The biaxial strain in the (100) plane at which the density of YScAl2N4 (Pmm2) reaches 4.88 g/cm³, within 0.01 g/cm³, was sought by calculations at the PET-OMAD-S level with UPET 0.3.1. Calculations can be performed only at the following settings: -2.25, -1.5, -0.75 and 0 %.

At 0 %, a value of 4.76 g/cm³ was obtained in the first run. A value that is too low has been obtained up to this point. Since stretching a crystal usually lowers its density, the setting -0.75 % is selected next, and the result is 4.82 g/cm³.

A linear estimate from the two most recent runs gives about -1.50 %. Since -1.5 % is the nearest available setting, it was used. The result was 4.88 g/cm³. This lies within the tolerance, and the search is ended.